Mean nearest-neighbour distance of SiGe4Sn (Imm2) as a function of biaxial strain in the (001) plane

The aim is the biaxial strain in the (001) plane giving SiGe4Sn (Imm2) a mean nearest-neighbour distance of 2.510 Å, within 0.002 Å, found by PBE calculations in CP2K. The computed data cover only the settings -2, -1, 0, +1 and +2 %.

The first run, at +1 %, gives 2.533 Å. The value so far is too high. Since stretching a crystal usually moves its atoms apart, the next run uses -1 %, which gives 2.510 Å. As this lies within the tolerance, no further runs are needed. The search took two runs.